### Selection of crystals of two elements with a given density

We search 10 crystals of two elements for a density of 10.0 g/cm³, within 0.4 g/cm³, calculating one candidate at a time with PBE in the unnamed plane-wave code.

The following table lists the mean atomic mass of each candidate, which is already available.

| candidate | mean atomic mass (u) |
|---|---|
| Pb2Cl (cubic Laves) | 150 |
| BP2 (I4/mcm) | 24 |
| YW3 (Cu3Au type) | 160 |
| GaAs2 (P6/mmm) | 73 |
| Ag3B (P-6m2) | 84 |
| RbRe2 (P6/mmm) | 153 |
| Ir2Ru3 (P-6m2) | 138 |
| PdCl (CsCl type) | 71 |
| CuH3 (Im-3m) | 17 |
| MnO2 (rutile) | 29 |

For crystals of two elements, earlier results indicate that the density is mostly higher where the mean atomic mass is higher. The choice of candidates follows this.

1. We start with Ir2Ru3, which gives 16.2 g/cm³.
2. Being above the target, this calls for a lower mean atomic mass. MnO2, at 29 u, gives 4.9 g/cm³.
3. From a straight line through the two latest results, the target corresponds to a mean atomic mass of roughly 78 u. Among the remaining crystals, GaAs2 (73 u) is closest. Its result is 6.1 g/cm³.
4. The result falls short of the target. The next candidate therefore has a higher mean atomic mass: Ag3B (84 u), which gives 9.1 g/cm³.

For the target of 10.0 g/cm³, the computed values and the search rule place the required mean atomic mass between 84 u and 138 u. No remaining candidate has mean atomic mass in this range, so the search was stopped after four runs. The nearest value obtained was 9.1 g/cm³, for Ag3B.